# A search over biaxial strain in the (10-10) plane for the wanted maximum zone-centre phonon frequency without LO shift of SrAuAs (P6_3/mmc)

Which biaxial strain in the (10-10) plane brings the maximum zone-centre phonon frequency without LO shift of SrAuAs (P6_3/mmc) to 145.5 cm⁻¹? We accept anything within 0.7 cm⁻¹. To find out, we run PET-OMat-S in UPET. The catch is that runs exist for -3, -1.5, 0, +1.5 and +3 % and for nothing in between.

We start at 0 %. The result is 150.3 cm⁻¹.

The result is too high. We need a second point to see the trend. At -3 % we get 162.9 cm⁻¹.

A linear estimate from the last two points puts the target near +1.1 %. We run at +1.5 %, the closest available setting. That gives 147.6 cm⁻¹.

The value improved but has not reached the target. So we continue to +3 %, which gives 145.8 cm⁻¹.

This is close enough to 145.5 cm⁻¹. We are done, after four runs.

The table below lists every run described so far. They appear in the order in which they were done.

\begin{tabular}{lr}
\hline
strain (\%) & max. phonon at Γ, no LO shift (cm⁻¹) \\
\hline
0 & 150.3 \\
-3 & 162.9 \\
1.5 & 147.6 \\
3 & 145.8 \\
\hline
\end{tabular}